On the biaxial strain in the (0001) plane required for a target in-plane stress in Mo2TeSeS2 (P3m1)

The aim is to find the biaxial strain in the (0001) plane that brings the in-plane stress of Mo2TeSeS2 (P3m1) to 4.91 GPa within 0.60 GPa, using LDA calculations performed in VASP. The available runs are restricted to the settings -2.4, -1.2, +1.2 and +2.4 %.

Starting at −2.4 %, the calculation returns −6.52 GPa. As the current value is too low and more stretching needs more tensile stress, the search moves to −1.2 %. The result there is −3.11 GPa. From the last two runs, a linear estimate puts the target at approximately +1.6 %. The next run is therefore at +1.2 %, the nearest setting available, and gives 2.82 GPa. Drawing a straight line through the two most recent results gives about +2.0 % for the target. The run at +2.4 %, the nearest available setting, gives 5.12 GPa. The value is within the tolerance of the target, so the search stops here, after four runs in total.